# Search for a given minimum direct gap among crystals of two elements

Among 12 crystals of two elements, the one sought has a minimum direct gap of 1.236 eV, allowing 0.200 eV. Its minimum direct gap is obtained candidate by candidate with LAK in VASP 6.6.1. The geometries used here come from an earlier relaxation with PBEsol. Known values of mean atomic mass for all candidates are listed below.

\begin{tabular}{lrr}
\hline
candidate & structure & mean atomic mass (u) \\
\hline
ZnS & zinc blende & 48.7 \\
ZrO2 & P4\_2/nmc & 41.1 \\
ZnS & wurtzite & 48.7 \\
MgO & rock salt & 20.2 \\
AgO & I4\_1/a & 61.9 \\
SiC3 & P3m1 & 16.0 \\
Y2O3 & Ia-3 & 45.2 \\
RuO2 & fluorite & 44.4 \\
AgP2 & P2\_1/c & 56.6 \\
HfO2 & P4\_2/mnm & 70.2 \\
Si3Sn & Fmm2 & 50.7 \\
P2O3 & Pccn & 22.0 \\
\hline
\end{tabular}

Earlier results for crystals of two elements show that those with a higher mean atomic mass mostly have a smaller minimum direct gap. This guides the choice among the candidates.

The search opens with MgO, whose minimum direct gap comes out as 5.896 eV.

Too high a value calls for a higher mean atomic mass. The candidate AgO, with 61.9 u, is calculated next and gives 0.439 eV.

Linear estimate: a mean atomic mass near 55.8 u. The closest remaining candidate is AgP2, at 56.6 u, with a result of 1.118 eV.

This is the crystal the search was looking for, found after three runs.